Search over strain along [010] under uniaxial stress for ZnCdSeS (Pmm2). Goal: density 5.05 g/cm³ ± 0.01 g/cm³. Each run uses Stillinger-Weber in LAMMPS. Runs are available only at 0, +1.2, +2.4 and +3.6 %.

Starting at +3.6 %, the calculation gives 4.96 g/cm³. Stretching a crystal usually lowers its density. With the value too low, the next run uses +1.2 % and gives 5.02 g/cm³. A straight line through the last two runs reaches the target at about 0.0 %. The nearest available setting, 0 %, gives 5.05 g/cm³. The result lies within tolerance. Total: three runs.